# Data for ScInN2 (R3m): volume per atom against biaxial strain in the (0001) plane

Calculations with LDA in CP2K were used to determine the biaxial strain in the (0001) plane at which the volume per atom of ScInN2 (R3m) reaches 14.64 Å³, within 0.03 Å³. No settings other than -1.6, -0.8, 0, +0.8 and +1.6 % were considered in the calculations.

First, a run at 0 % is performed, giving 14.51 Å³. The next run used +1.6 %, which gave 14.78 Å³. This setting was chosen on the side indicated by physics, since stretching a crystal usually gives it more volume and the preceding value was too low.

A straight line through the last two runs reaches the target at about +0.77 %. The nearest available setting is +0.8 %, which gives 14.65 Å³. The target 14.64 Å³ is thereby reached within the tolerance, and no further runs were made.